In this protocol the pressure is varied until the lattice parameter c of GaAlN2 (P3m1), calculated with PBEsol in VASP, matches 10.0823 Å within 0.0080 Å. Within the present set of calculations, the setting can take only the values 0, 2.5, 5 and 7.5 GPa, and values in between are not accessible.

The first run, at 2.5 GPa, gives 10.1383 Å. As the current result is too high and pressure usually shortens the lattice parameters, the search continues on the side this indicates, with 7.5 GPa. That run gives 10.0566 Å. From a straight line through the last two points, the target should lie at about 5.9 GPa. The closest setting that can be used is 5 GPa, which yields 10.0964 Å. The search ends without a setting that satisfies the tolerance. Settings 5 GPa and 7.5 GPa are neighbours and their results enclose the target of 10.0823 Å, yet both miss it by more than allowed. Interpolating linearly between them places the target near 5.9 GPa, while the closest actual result, 10.0964 Å, belongs to 5 GPa.